# Finding the pressure that gives Al3InAs2P2 (Pmm2) a chosen lattice parameter c

At what pressure does the lattice parameter c of Al3InAs2P2 (Pmm2) reach 11.322 Å, within 0.004 Å? Calculations with r2SCAN in VASP answer this. Calculations can be done for 0, 0.5, 1 and 1.5 GPa and for no other setting.

We start at 1.5 GPa and get 11.301 Å.

The value so far is too low. Since pressure usually shortens the lattice parameters, the next setting is 1 GPa. It gives 11.325 Å. This is within the tolerance. The search ends.